Looking through films with (11-20) faces for a given ionisation energy

Let's find which of 10 films with (11-20) faces reaches an ionisation energy of 6.419 eV, within 0.080 eV. The ionisation energy of each candidate comes from r2SCAN+D3(BJ)-ATM in the unnamed code, one at a time. The table below lists the band gap for every candidate, taken from earlier calculations.

| candidate | crystal structure | film | band gap (eV) |
|---|---|---|---|
| Y2O3(11-20) | P-3m1 | 9.2 Å | 3.2 |
| MgZn2O3(11-20) | P3m1 | 6.5 Å | 2.3 |
| InP(11-20) | wurtzite | 8.4 Å | 1.9 |
| LaAlO3(11-20) | R-3c | 10.7 Å | 4.3 |
| CsCd4P3(11-20) | R-3m | 6.5 Å | 0.4 |
| SiGe4Sn(11-20) | P3m1 | 8.3 Å, H-capped | 1.3 |
| AlGaInP3(11-20) | P3m1 | 7.9 Å | 1.7 |
| Si2GeSnC2(11-20) | P3m1 | 3.5 Å | 0.8 |
| LaYO3(11-20) | P-3m1 | 3.8 Å | 3.3 |
| RbSbF6(11-20) | R-3 | 3.9 Å | 6.7 |

The choice is guided by earlier results for films with (11-20) faces, in which a larger band gap mostly came with a higher ionisation energy. For the first run we take Y2O3(11-20) and get 4.343 eV. We're under the target, so the next candidate should have a larger band gap. LaAlO3(11-20) has 4.3 eV, and it comes out at 6.458 eV. Since the result is within the tolerance of the target value, this is the crystal we wanted.